## Search among crystals of three elements for a set effective hole mass

Using the unnamed code with HISS, candidates among 11 crystals of three elements are calculated one by one until one has an effective hole mass of 0.24 mₑ, within 0.06 mₑ.

Known minimum direct gap values for the candidates, from earlier calculations:

```
candidate         minimum direct gap (eV)
LuGaO3 (R-3c)                         6.9
InCuO2 (R-3m)                         3.7
SiPb2O4 (I4/mmm)                      3.5
MgHg4Se5 (I-4m2)                      0.7
MgHg4S5 (I-4m2)                       1.4
IrGeP (Pmn2_1)                        1.3
CsBaBr3 (Pnma)                        6.1
HfCdN2 (P3m1)                         3.0
ZnCd3Te4 (P3m1)                       2.0
ScGaO3 (R-3c)                         6.7
Be4CdTe5 (I-4m2)                      2.7
```

Earlier results for crystals of three elements show that those with a larger minimum direct gap mostly have a larger effective hole mass. This guides the choice.

Starting with Be4CdTe5, the effective hole mass comes out at 0.34 mₑ. Since the value is too high, a crystal with a smaller minimum direct gap is chosen next. This is ZnCd3Te4, with 2.0 eV, and it gives 0.29 mₑ. That matches. Search done after two runs.